The question is which pressure brings the band gap of YGe2SbTe5 (P3m1) to 0.47 eV, within 0.01 eV. It is answered by PBE calculations carried out with GPAW 26.7.0. The geometries were taken from earlier relaxations with rev-vdW-DF2. Runs are available at 0, 1, 2 and 4 GPa and at no intermediate or further settings.

The first run, at 0 GPa, gives 0.50 eV. The first run used a setting at one end of the available range, and the result was too high. Only settings on one side are therefore left, and 2 GPa was run next. It gave 0.42 eV.

From the last two runs, a linear estimate gives roughly 0.8 GPa. The next run is therefore at 1 GPa, the nearest possible setting, and gives 0.47 eV. This is within the tolerance, so the search ends after three runs.

All runs described above are summarised in the following table in chronological order.

```
pressure (GPa),band gap (eV)
0,0.50
2,0.42
1,0.47
```